The search seeks, among 13 crystals of space group Pm, one with a band gap of 2.138 eV to within 0.100 eV, calculating each candidate in turn with HSE06 in VASP 6.6.1. Before these calculations, the structures were relaxed with LDA.

For each candidate the mean atomic mass is known beforehand:

| candidate | mean atomic mass (u) |
|---|---|
| SiGePb2O8 | 54 |
| Mg3Cd5S8 | 56 |
| Mg3Zn4CdS8 | 44 |
| TaSbO5 | 55 |
| Hf3Ge3N8 | 62 |
| Hf5GeN8 | 77 |
| ZrTi3O8 | 30 |
| TiSi8SnC10 | 26 |
| ZrHfTi2O8 | 41 |
| Mg3Zn5S8 | 41 |
| Al2GaInP4 | 45 |
| Si5GeN8 | 23 |
| GaSb7As8 | 95 |

Candidates are selected according to a trend among crystals of space group Pm: earlier results show that a higher mean atomic mass mostly goes with a smaller band gap. The first candidate, SiGePb2O8, gives a band gap of 1.583 eV. To raise the result, Al2GaInP4, with a lower mean atomic mass of 45 u, is calculated next: 2.069 eV. The search ends here, as this crystal fulfils the requirement.